Among 10 crystals that contain molybdenum, the one with a density of 6.264 g/cm³, within 0.200 g/cm³, is sought. The density is calculated with PBEsol in the unnamed plane-wave code for one candidate at a time. Known values of the mean atomic mass for the candidates are collected in the table below.

| candidate | mean atomic mass (u) |
|---|---|
| Hf2Ti3MoN6 (Cm) | 57 |
| V3Mo (Cmcm) | 62 |
| HfMoO5 (Cm) | 51 |
| YNbMo2 (P2/m) | 93 |
| WMoSi3Ge (P4mm) | 73 |
| TaMo3 (P4/mmm) | 117 |
| Ti4MoN5 (C2/m) | 36 |
| TiMoSi (P3m1) | 57 |
| TiMoC (P3m1) | 52 |
| TaWMoP3 (P-6m2) | 92 |

In earlier results for crystals that contain molybdenum, the density is mostly higher when the mean atomic mass is higher. The selection of candidates is based on this.

The search starts with TiMoC, which gives 7.015 g/cm³. This result is above the target, so a crystal with a lower mean atomic mass is taken next: Ti4MoN5, whose mean atomic mass is 36 u. It gives 6.319 g/cm³. This crystal is therefore accepted as the one looked for, and the search is concluded.